The task is to find, among 11 films that contain selenium, a crystal whose electron affinity is 3.12 eV to within 0.10 eV. Candidates are computed one by one with RPBE in GPAW. Structural relaxation was carried out earlier with PBE and not repeated for these calculations. The following table collects the band gap of the candidates, as found in earlier calculations.

\begin{tabular}{lrrr}
\hline
candidate & crystal structure & film & band gap (eV) \\
\hline
Zn2SeS(11-20) & P3m1 & 3.9 Å & 2.959 \\
ZrSnSe4(110) & Imma & 8.2 Å & 0.372 \\
ZnBeSe2(11-20) & P3m1 & 3.9 Å & 3.690 \\
Cs3Na6B3Se2O7(100) & – & 9 Å, Se at the surface & 1.652 \\
Pb2TeSe(11-20) & R-3m & 4.5 Å & 1.413 \\
HgSe(110) & zinc blende & 11.1 Å & 0.400 \\
HgCdSe2(11-20) & P3m1 & 8.8 Å & 1.163 \\
Ge2Sn2Te3Se(010) & Cm & 4.3 Å & 0.849 \\
Ge3TeSeS(010) & Cm & 4.0 Å & 1.120 \\
InCuSeS(11-20) & R3m & 6.0 Å & 0.430 \\
Pb2SeS(11-20) & R-3m & 8.6 Å & 1.365 \\
\hline
\end{tabular}

Earlier results for films that contain selenium show that those with a larger band gap mostly have a smaller electron affinity. This guides the choice of the next candidate. The first candidate is Cs3Na6B3Se2O7(100), with an electron affinity of 1.53 eV. The value is below the target, so we turn to a crystal with a smaller band gap. For ZrSnSe4(110), at 0.372 eV, the result is 5.28 eV. Fitting a straight line to the last two results gives a band gap of about 1.109 eV for the target. The best match left is Ge3TeSeS(010), with 1.120 eV, and it gives 3.81 eV. The linear estimate from the last two results places the target near a band gap of 1.471 eV. The closest remaining candidate is Pb2TeSe(11-20), at 1.413 eV, which yields 3.13 eV. This result is within the tolerance of the target value, so the search stops, having needed four runs.